Calculations with HSE06 in VASP 6.6.1 are used to answer one question: at which biaxial strain in the (0001) plane does MgGeN2 (P3m1) reach a band gap of 1.01 eV, within 0.04 eV? A different method, PBEsol, was used to relax the structures first. The available settings are limited to -3, -1.5, 0, +1.5 and +3 %. Other settings cannot be computed.

At 0 %, the starting point, the value comes out as 1.43 eV. Too high. Since one run gives no direction, the next run is at +1.5 %, and it yields 1.24 eV. A straight line through the last two runs reaches the target at about +3.3 %. The nearest available setting is +3 %, which gives 1.03 eV. We are now within the tolerance, and the search is complete.